# Which of the crystals that contain tin meets the mean nearest-neighbour distance requirement

The goal is a mean nearest-neighbour distance of 2.38 Å, within 0.02 Å, and the candidates are 11 crystals that contain tin. Calculations with r2SCAN+D3(BJ)+SOC in the unnamed plane-wave code are done for one candidate at a time. The table below lists the mean atomic mass of each candidate, which is already known.

| candidate | mean atomic mass (u) |
|---|---|
| AuSn4 (Ccce) | 134.4 |
| CdCu2SnS4 (I-42m) | 60.8 |
| CdCu2SnSe4 (I-42m) | 84.3 |
| CdCu2SnSe3S (Cm) | 78.4 |
| CdCu2SnSe2S2 (Fmm2) | 72.5 |
| Sn3N4 (I-43d) | 58.9 |
| SiSn (P6_3mc) | 73.4 |
| CdCu2SnSeS3 (Cm) | 66.7 |
| InAg6Sn (Pmm2) | 110.1 |
| PtSn2 (Pnnm) | 144.2 |
| Ti3Sn (Pmmn) | 65.6 |

Earlier results for crystals that contain tin show that those with a higher mean atomic mass mostly have a larger mean nearest-neighbour distance. This guides the choice of candidates. We start with SiSn, which gives 2.59 Å. Since the value is too high, the next choice is Sn3N4, with a lower mean atomic mass of 58.9 u. The result is 2.05 Å. A linear estimate puts the target at a mean atomic mass of about 67.8 u. Of the remaining crystals, CdCu2SnSeS3 comes closest with 66.7 u, and its calculation gives 2.35 Å. The result is below the target. We therefore move to a crystal with a higher mean atomic mass, namely CdCu2SnSe2S2 (72.5 u), which gives 2.37 Å. This crystal meets the requirement, and the search ends here.